# Step by step: screening crystals of space group P-4m2 for their estimated Vickers hardness

The task is to pick, from 9 crystals of space group P-4m2, the one whose estimated Vickers hardness is 2.75 GPa within 0.07 GPa. We work through the candidates one by one, using MACE-MPA-0 in MACE.

Here is the mean nearest-neighbour distance for each candidate, as found in earlier calculations.

```
candidate   mean nearest-neighbour distance (Å)
Si2GeSn                                  2.4834
AlIn2BSb4                                2.6225
AlGaIn2Sb4                               2.7392
SiGeSn2                                  2.6141
In2SbAs                                  2.7574
GeSn2C                                   2.3571
Ge3Sn                                    2.5371
GaInP2                                   2.4748
AlInAs2                                  2.5391
```

For crystals of space group P-4m2, earlier results suggest that a larger mean nearest-neighbour distance usually goes with a lower estimated Vickers hardness. This helps us decide which candidate to try. First up is Si2GeSn, for which we obtain 4.52 GPa. The result is above the target. Following the rule of thumb, we move to a larger mean nearest-neighbour distance and choose AlGaIn2Sb4 (2.7392 Å), which gives 3.11 GPa. To bring the value down toward the target, we try In2SbAs, with a larger mean nearest-neighbour distance of 2.7574 Å. The result is 2.77 GPa. This is within the tolerance of the target, so this crystal is the one we were looking for.